Target: a substitution energy of 2.1 eV, within 0.2 eV. Candidates: 12 point defects in crystals that contain silicon. Each is calculated in turn with PBE in VASP 6.6.1.

Earlier calculations give the change in volume per atom of each candidate:

| candidate | crystal structure | defect | change in volume (%) |
|---|---|---|---|
| SiC | P3m1 | B-doped, cell of 40 atoms | 1.10 |
| Hf2TiMoSi4 | Pm | Al-doped, cell of 32 atoms | 0.67 |
| AlCuSi2N4 | I-4 | Pb-doped, cell of 32 atoms | 4.70 |
| SiGeO4 | C222_1 | F-doped, cell of 24 atoms | 6.92 |
| CoNi3Si8 | Pmmm | Mn-doped, cell of 24 atoms | −0.25 |
| Si7Ge | R3m | B-doped, cell of 32 atoms | −2.84 |
| Si4SnC5 | R3m | As-doped, cell of 30 atoms | 4.71 |
| Mg4SiGeO8 | Ima2 | Na-doped, cell of 28 atoms | 2.01 |
| ZrSiC2 | P3m1 | Ga-doped, cell of 36 atoms | 1.05 |
| V2SiS2N2 | P-6m2 | O-doped, −2.4% biaxial strain in the (0001) plane, cell of 28 atoms | −1.47 |
| ZrHfSi2O8 | I-4m2 | Ga-doped, cell of 36 atoms | 2.02 |
| Sc4Ir7Si6 | Im-3m | Al-doped, cell of 34 atoms | 0.47 |

The choice follows a trend seen in earlier results for point defects in crystals that contain silicon. There, a larger change in volume per atom mostly means a higher substitution energy.

1. Starting with Mn-doped CoNi3Si8 gives a substitution energy of 0.3 eV.
2. Too low. Next is a crystal with a larger change in volume per atom, Ga-doped ZrHfSi2O8 at 2.02 %. Result: 5.8 eV.
3. A straight line through the last two results puts the target at a change in volume per atom of about 0.49 %. Of the candidates left, Al-doped Sc4Ir7Si6 comes nearest, with 0.47 %. It gives 0.5 eV.
4. A linear estimate from the last two results gives a change in volume per atom of about 0.94 %. The nearest candidate left is Ga-doped ZrSiC2 (1.05 %). Result: 1.8 eV.
5. That is too low. So the next candidate has a larger change in volume per atom: B-doped SiC, with 1.10 %. It gives 2.0 eV.

This is the one that was looked for, with the target of 2.1 eV met.